# The shear modulus of crystals that contain copper: a search for a target value

We seek, among 10 crystals that contain copper, a crystal with a shear modulus of 46.9 GPa. A deviation of 1.0 GPa is accepted. Each candidate is calculated separately with SevenNet-l3i5+D3(BJ), using SevenNet 0.13.0.

Earlier calculations give the formation energy for every candidate. The following table lists them.

```
candidate          formation energy (eV/atom)
Cu2GeSnO6 (R3)                        -1.1386
CeCuGeH (P-3m1)                       -0.5942
AlCu2BSe4 (I-4)                       -0.3391
AlInCu2Te4 (I-4)                      -0.2282
GaInCu2O4 (P-6m2)                     -1.2012
CeCuSiH (P-3m1)                       -0.5360
ScGaCu2O4 (P-3m1)                     -1.8442
GaCu2BSe4 (I-4)                       -0.2696
ScAlCu2O4 (P-3m1)                     -2.1789
In2Cu2Se3S (C2)                       -0.4238
```

Among crystals that contain copper, a higher formation energy mostly goes with a lower shear modulus. We use this to guide the search.

First, GaCu2BSe4 is calculated. Its shear modulus is 24.3 GPa.

Too low. We move to a lower formation energy and select GaInCu2O4, with -1.2012 eV/atom. There the value is 43.7 GPa.

This is too low. The next candidate should have a lower formation energy. We take ScGaCu2O4, with a formation energy of -1.8442 eV/atom. It gives 46.6 GPa.

This crystal meets the requirement, and the search ends.